Which of the 10 crystals of three elements reaches a maximum zone-centre phonon frequency without LO shift of 777.2 cm⁻¹, within 20.0 cm⁻¹? We answer this by calculating candidates one at a time with PET-OMat-S in UPET. The table below lists the volume per atom of each candidate, taken from earlier calculations.

| candidate | structure | volume per atom (Å³) |
|---|---|---|
| ZnRuB4 | Pmm2 | 9.2 |
| TiAl2Co | Heusler | 13.9 |
| W2Si3Ge | Amm2 | 14.1 |
| VMoSi4 | Cmmm | 13.3 |
| Co6PdRu | Pmm2 | 11.9 |
| LaNdBi2 | R-3m | 35.8 |
| NiIrSi | half-Heusler | 14.3 |
| LuNiSb | half-Heusler | 20.4 |
| Ni2WSb | Heusler | 14.5 |
| Ta3VN2 | P3m1 | 12.8 |

A useful guide comes from earlier results for crystals of three elements: where the volume per atom is larger, the maximum zone-centre phonon frequency without LO shift is mostly lower.

The search begins with Ta3VN2, with a maximum zone-centre phonon frequency without LO shift of 565.4 cm⁻¹. This falls short of the target. A candidate with a smaller volume per atom is needed, and ZnRuB4, with a volume per atom of 9.2 Å³, gives 771.1 cm⁻¹. This crystal meets the target within the tolerance, so no further candidates were needed after two runs.